We search 14 crystals of space group P-3m1 that contain sulfur for a band gap of 2.470 eV, within 0.030 eV. Each candidate is calculated in turn with PBE0@PBE in GPAW 26.7.0. Before these calculations, the structures were relaxed with a different method, PBE+D3(BJ).

Each candidate is listed below with its known mean atomic mass.

| candidate | mean atomic mass (u) |
|---|---|
| In2SeS | 85.2 |
| Zr2Hf2SnS10 | 65.2 |
| GeSn3Se6S2 | 80.6 |
| WMoS4 | 68.0 |
| ZrHf3S8 | 73.6 |
| Sn2Se3S | 84.4 |
| Sn5Se2S8 | 67.2 |
| Hf5Se2S8 | 87.1 |
| GaInS2 | 62.2 |
| Hf3SnS8 | 75.9 |
| MoSeS | 69.0 |
| ZrHfS4 | 66.3 |
| Pd3P2S8 | 49.1 |
| WSeS | 98.3 |

The choice follows a trend seen in earlier results for crystals of space group P-3m1 that contain sulfur. Those with a higher mean atomic mass mostly have a smaller band gap. We start with ZrHfS4. The calculated band gap is 2.332 eV. Too low. The next candidate should have a lower mean atomic mass. GaInS2, at 62.2 u, gives 2.489 eV. This is the crystal that was looked for. The search took two runs.